# The biaxial strain in the (010) plane at which AlAgSeS (Cc) reaches a chosen strain normal to the plane

We look for the biaxial strain in the (010) plane that brings the strain normal to the plane of AlAgSeS (Cc) to 0.8 %, allowing a deviation of 0.1 %. Each run uses MACE-MPA-0 in MACE 0.3.16. Only the settings -1.5, -0.75, +0.75 and +1.5 % are available for the runs, so the answer has to be one of these.

Starting at +1.5 %, we obtain -1.4 %.

The value so far is too low. Since a crystal that is stretched in a plane usually gets thinner across it, the next setting to try is -0.75 %, which gives 0.7 %.

This meets the target of 0.8 % within the tolerance, and the search ends.